Calculations with PBEsol in GPAW are used to find the thickness of a film with (110) faces at which the density of states near the Fermi level of NiGe (Pnma) equals 0.549 states/eV per atom to within 0.001 states/eV per atom. The search is confined to 4.3, 5.8, 7.2 and 8.7 Å, since runs are possible at these settings only.

At 8.7 Å, the first calculation yields 0.456 states/eV per atom.

With 5.8 Å, the next run gives 0.551 states/eV per atom. This follows from the first run, which used the outermost setting and returned a value that was too low, so only one side of the range was left to search.

With the target bracketed by 5.8 Å and 8.7 Å, the intermediate setting 7.2 Å is chosen. It gives 0.549 states/eV per atom.

That meets the target of 0.549 states/eV per atom within the set tolerance, so no further runs are needed.

Below is the complete list of runs, in the order in which they were performed.

| thickness (Å) | DOS within 0.2 eV of the Fermi level (states/eV per atom) |
|---|---|
| 8.7 | 0.456 |
| 5.8 | 0.551 |
| 7.2 | 0.549 |